The question is which biaxial strain in the (100) plane gives SiGe (Pmma) a volume per atom of 22.12 Å³, to within 0.06 Å³, and it is answered by PET-MAD-S 1.6 calculations in UPET 0.3.1. Here the available settings are -1.2, 0, +1.2 and +2.4 %, and results exist for no others.

Starting at −1.2 %, the result is 21.03 Å³. The result up to now is too low. It is known that stretching a crystal usually gives it more volume, so the setting should be changed in that sense, and we therefore try +1.2 %, obtaining 21.76 Å³. The linear estimate from the last two runs is about +2.4 %, so the next run is at the nearest available setting, +2.4 %. It gives 22.15 Å³. With 22.15 Å³ at +2.4 %, the target of 22.12 Å³ is met, and the search ends after three runs.